Dependence of the band gap of KAg2PS4 (I-42m) on pressure

At what pressure does KAg2PS4 (I-42m) have a band gap of 1.61 eV, within 0.02 eV? Calculations with r2SCAN+D3(BJ) in GPAW 26.7.0 answer this. The crystal structures had been relaxed with PBEsol before these calculations. The data cover the settings 0, 2, 4 and 6 GPa and no others.

The first run, at 4 GPa, gives 1.46 eV. Too low, and with only one point the trend is unknown. A run at 2 GPa gives 1.62 eV. The search is complete after two runs, since the result lies within the tolerance. For exactly 1.61 eV, interpolating between runs gives a setting of about 2.12 GPa.